Here the goal is a formation energy of -0.5274 eV/atom for Pt2SiGe (Pm), to within 0.0040 eV/atom, by adjusting the share of Pt replaced by Pd. I did the calculations with PET-OMat-S in UPET. I can only run the calculations at 0, 25, 62.5, 87.5 and 100 %, so the answer has to come from one of those settings.

At 87.5 % the first calculation gives -0.4972 eV/atom. The value is above the target, and with a single point I can't tell the direction, so I tried 100 % next, which gives -0.4845 eV/atom.

From a linear estimate on the last two runs, the target should be at about 58 %. I went with 62.5 %, the nearest option, and it gives -0.5266 eV/atom. This is close enough to -0.5274 eV/atom, so no further runs were needed.